**Picking one of the crystals of space group I-4m2 by its Fermi velocity**

We have 14 crystals of space group I-4m2. We want one with a Fermi velocity of 6.195 ×10⁵ m/s, give or take 0.300 ×10⁵ m/s. Each candidate is calculated separately with PBE in Quantum ESPRESSO.

The next table shows one known value per candidate. It is the mean nearest-neighbour distance, taken from earlier calculations.

```
candidate  mean nearest-neighbour distance (Å)
TiNbAl2                                 2.7463
GeSn                                    2.8852
TiAl2Ag                                 2.7790
GaSi                                    2.6003
NbNiSi2                                 2.5163
MnFePd2                                 2.6628
MnFePt2                                 2.6731
Fe2CoNi                                 2.4897
TiAl2Ir                                 2.7614
SnBi                                    3.2089
AlSb                                    2.8459
SnPb                                    3.1692
TaAl2Ni                                 2.6925
SiPb                                    2.9057
```

We can use earlier results for crystals of space group I-4m2. In these, a larger mean nearest-neighbour distance usually comes with a higher Fermi velocity. So the mean nearest-neighbour distance helps us choose.

We start with SiPb. The calculation gives 11.442 ×10⁵ m/s.

The result is above what we want. We turn to GaSi, which has a smaller mean nearest-neighbour distance of 2.6003 Å. Its calculation gives 11.300 ×10⁵ m/s.

This result is too high. So we pick a crystal with a smaller mean nearest-neighbour distance. We choose Fe2CoNi, whose mean nearest-neighbour distance is 2.4897 Å. It gives 3.018 ×10⁵ m/s.

By a straight line through the last two points, the target lies near 2.5321 Å in mean nearest-neighbour distance. NbNiSi2 (2.5163 Å) is nearest and gives 4.176 ×10⁵ m/s.

After four runs, the search has not found the crystal it was looking for. The search rule and the results so far both point to a mean nearest-neighbour distance between 2.5163 Å and 2.6003 Å. We checked the remaining candidates against this range. None of them falls inside it. For comparison, the closest result was 4.176 ×10⁵ m/s, for NbNiSi2.